### Exercise: screening crystals of space group P3m1 that contain tin by lattice parameter a

We look for a crystal with a lattice parameter a of 4.12 Å, give or take 0.03 Å, among 10 crystals of space group P3m1 that contain tin. The calculations use LAK in VASP 6.6.1 and are done for one candidate at a time.

To guide the search, we use the mean atomic mass of each candidate, which is already available:

| candidate | mean atomic mass (u) |
|---|---|
| Ta4PtSnC4 | 109 |
| Si3Ge3Sn2 | 67 |
| SiGeSn2 | 85 |
| Si4GeSn | 51 |
| Si3Sn2Pb3 | 118 |
| GeSnC4 | 40 |
| Si5Sn7 | 81 |
| CuAuSn2 | 124 |
| Si5Sn3 | 62 |
| SiSn3 | 96 |

Earlier calculations on crystals of space group P3m1 that contain tin show that the lattice parameter a mostly increases with the mean atomic mass. This rule, which we apply only to crystals of space group P3m1 that contain tin, guides the choice.

A calculation for SiGeSn2 comes first and yields 4.35 Å.

Too high. We therefore choose Si3Ge3Sn2, whose mean atomic mass is lower (67 u), and find 4.14 Å.

The result fits the target of 4.12 Å, so this is the crystal we wanted. In all, the search took two runs.